To find the strain along [010] under uniaxial stress at which W4TeSe4S3 (Cm) had a band gap of 1.043 eV, within 0.003 eV, a series of r2SCAN+D3(BJ) calculations was run in VASP. Runs were possible at -1.6, -0.8, 0, +0.8 and +1.6 % and at no intermediate or further settings.

A first run was made at 0 % and gave 0.989 eV. The value was too low. Since one run alone did not show which way to go, a second run followed at +0.8 %, giving 0.918 eV.

A linear estimate from the last two runs put the target at about -0.61 %, so the next run was made at the nearest available setting, -0.8 %. It gave 1.033 eV. The change had been in the right direction but too small, so -1.6 % was tried next and gave 1.041 eV. This was within the tolerance, and the search ended there.